**Crystals of three elements: locating a target band gap**

Problem: find one of 11 crystals of three elements with a band gap of 0.861 eV, allowing 0.100 eV. Calculations use LDA+U in Quantum ESPRESSO, one candidate at a time. Before the calculations, each structure was relaxed using PBEsol.

The table lists the known mean atomic mass of every candidate.

```json
[
  {"candidate": "Zn3SeS2", "structure": "Imm2", "mean atomic mass (u)": 57},
  {"candidate": "Cd3SeS2", "structure": "Imm2", "mean atomic mass (u)": 80},
  {"candidate": "MgVSe2", "structure": "C2/m", "mean atomic mass (u)": 58},
  {"candidate": "Li2WO4", "structure": "spinel", "mean atomic mass (u)": 37},
  {"candidate": "Hg3SeS2", "structure": "Imm2", "mean atomic mass (u)": 124},
  {"candidate": "TiGe2O6", "structure": "C2", "mean atomic mass (u)": 32},
  {"candidate": "MgZnO2", "structure": "R-3m", "mean atomic mass (u)": 30},
  {"candidate": "MgZnO2", "structure": "Fmm2", "mean atomic mass (u)": 30},
  {"candidate": "PbTiO3", "structure": "R3m", "mean atomic mass (u)": 61},
  {"candidate": "BaTiO3", "structure": "cubic perovskite", "mean atomic mass (u)": 47},
  {"candidate": "MgVO3", "structure": "Cmcm", "mean atomic mass (u)": 25}
]
```

Earlier results for crystals of three elements show that those with a higher mean atomic mass mostly have a smaller band gap. This guides the choice of the next candidate.

Start with Li2WO4. The result is 4.630 eV.

The result exceeds the target. We therefore choose Hg3SeS2, whose mean atomic mass is higher (124 u), and obtain 0.000 eV.

The result falls short of the target. We therefore choose PbTiO3, whose mean atomic mass is lower (61 u), and obtain 2.379 eV.

This result is too high. A crystal with a higher mean atomic mass is tried next. That is Cd3SeS2, with a mean atomic mass of 80 u. It gives 0.597 eV.

After four runs, the interval for mean atomic mass has narrowed to 61 u to 80 u. This follows from the results and from the rule used to choose each candidate. Since no untried candidate lies in the interval, no further run is made. The closest value found was 0.597 eV, obtained for Cd3SeS2.